The question is which of 17 bismuth-doped crystals has a change in volume per atom of -0.531 %, within 0.100 %. The change in volume per atom is calculated for one candidate at a time with LDA in CP2K.

For each candidate, the table below gives the distance to the site's neighbours obtained in previous calculations.

```json
[
  {"candidate": "MgPb2", "crystal structure": "P-6m2", "defect": "Bi-doped, cell of 24 atoms", "mean distance to neighbours (Å)": 3.3185},
  {"candidate": "SnSb2Te2Se2", "crystal structure": "R-3m", "defect": "Bi-doped, cell of 28 atoms", "mean distance to neighbours (Å)": 2.9430},
  {"candidate": "TiSnS4", "crystal structure": "P-3m1", "defect": "Bi-doped, −1.2% biaxial strain in the (0001) plane, cell of 24 atoms", "mean distance to neighbours (Å)": 2.9358},
  {"candidate": "Sn2SbCl", "crystal structure": "R-3m", "defect": "Bi-doped, cell of 28 atoms", "mean distance to neighbours (Å)": 3.0623},
  {"candidate": "Se", "crystal structure": "P3_121", "defect": "Bi-doped, cell of 27 atoms", "mean distance to neighbours (Å)": 2.7341},
  {"candidate": "SiGe2Pb", "crystal structure": "P-4m2", "defect": "Bi-doped, cell of 32 atoms", "mean distance to neighbours (Å)": 2.7791},
  {"candidate": "Sb2Te3", "crystal structure": "R-3m", "defect": "Bi-doped, cell of 35 atoms", "mean distance to neighbours (Å)": 3.0083},
  {"candidate": "ZnTe", "crystal structure": "wurtzite", "defect": "Bi-doped, cell of 36 atoms", "mean distance to neighbours (Å)": 3.0021},
  {"candidate": "SnTe", "crystal structure": "rock salt", "defect": "Bi-doped, cell of 32 atoms", "mean distance to neighbours (Å)": 3.0813},
  {"candidate": "Si5C3", "crystal structure": "Pm", "defect": "Bi-doped, cell of 32 atoms", "mean distance to neighbours (Å)": 2.2233},
  {"candidate": "GeSb4Te7", "crystal structure": "P-3m1", "defect": "Bi-doped, cell of 36 atoms", "mean distance to neighbours (Å)": 3.0335},
  {"candidate": "Zn2TeSe", "crystal structure": "R3m", "defect": "Bi-doped, cell of 28 atoms", "mean distance to neighbours (Å)": 2.6101},
  {"candidate": "SiGe", "crystal structure": "zinc blende", "defect": "Bi-doped, cell of 32 atoms", "mean distance to neighbours (Å)": 2.6644},
  {"candidate": "Si7Ge3", "crystal structure": "Cm", "defect": "Bi-doped, cell of 30 atoms", "mean distance to neighbours (Å)": 2.6311},
  {"candidate": "SnS2", "crystal structure": "CdI2 type", "defect": "Bi-doped, cell of 27 atoms", "mean distance to neighbours (Å)": 2.9223},
  {"candidate": "MgSc2Se4", "crystal structure": "I4_1/amd", "defect": "Bi-doped, cell of 28 atoms", "mean distance to neighbours (Å)": 2.7432},
  {"candidate": "TiMo3Te5Se3", "crystal structure": "P3m1", "defect": "Bi-doped, cell of 36 atoms", "mean distance to neighbours (Å)": 2.8540}
]
```

Earlier results for bismuth-doped crystals show that those with a larger distance to the site's neighbours mostly have a smaller change in volume per atom. This guides the choice of the next candidate. The first candidate is Bi-doped SnTe, whose change in volume per atom comes out as -0.720 %. The value lies below the target. Choosing a smaller distance to the site's neighbours, the next candidate is Bi-doped GeSb4Te7 at 3.0335 Å, giving -0.467 %. Since this crystal matches the target of -0.531 %, the search concludes with it.